Search over biaxial strain in the (100) plane for a target volume per atom of NiPtSi2 (Pmn2_1)

We search for the biaxial strain in the (100) plane that brings the volume per atom of NiPtSi2 (Pmn2_1) to 13.680 Å³ ± 0.020 Å³, using PBE in VASP 6.6.1. No settings other than -1.6, -0.8, 0, +0.8 and +1.6 % can be run.

Starting from -0.8 % gives 13.783 Å³. The current value is too high. It is known that stretching a crystal usually gives it more volume. Accordingly, -1.6 % comes next and yields 13.684 Å³. That matches the target of 13.680 Å³ within the tolerance, and the search stops here.